Selecting from films with (010) faces that contain nitrogen by target work function

Among 9 films with (010) faces that contain nitrogen, the task is to find a crystal whose work function is 3.43 eV to within 0.06 eV. The work function is calculated with PBEsol, in Quantum ESPRESSO, candidate by candidate. For each candidate, the mean nearest-neighbour distance from earlier calculations is as follows.

| candidate | crystal structure | film | mean nearest-neighbour distance (Å) |
|---|---|---|---|
| Zr3CN2(010) | Immm | 4.6 Å | 2.21 |
| ZrTiNbN3(010) | Imm2 | 8.8 Å | 2.12 |
| Y2Sc2AlPN4(010) | Imm2 | 6.8 Å | 2.16 |
| ZrHf3N4(010) | C2/m | 8.0 Å | 2.16 |
| Zr2Ti2NbN5(010) | Immm | 4.4 Å | 2.13 |
| Nb3CN2(010) | Amm2 | 18.3 Å | 2.07 |
| ZrHfTiN3(010) | Imm2 | 6.7 Å | 2.14 |
| TiMo3N2(010) | Imm2 | 6.3 Å | 2.03 |
| HfTiN2(010) | C2/m | 4.6 Å | 2.11 |

In films with (010) faces that contain nitrogen, as earlier results show, a smaller work function mostly accompanies a larger mean nearest-neighbour distance. The search uses this as a guide.

Starting with ZrHfTiN3(010), the calculated work function is 2.48 eV.

The last result is too low, so a crystal with a smaller mean nearest-neighbour distance comes next: Nb3CN2(010), at 2.07 Å. It gives 4.16 eV.

Drawing a straight line through the last two points gives a mean nearest-neighbour distance of roughly 2.10 Å. Nearest among the rest is HfTiN2(010) (2.11 Å), yielding 3.42 eV.

That matches the target of 3.43 eV within the tolerance, so this is the crystal looked for, found after three runs.